Target: a volume per atom of 11.29 Å³ for Ge2SnN4 (Imma), to within 0.01 Å³, by varying the biaxial strain in the (001) plane. Calculations were done with PBE in VASP. The settings open to us are limited to -0.75, 0, +0.75 and +1.5 %.

At 0 % the result is 11.40 Å³. The value so far is too high. Since stretching a crystal usually gives it more volume, the next run uses -0.75 %, which gives 11.30 Å³. This is close enough to 11.29 Å³, and the search ends after two runs.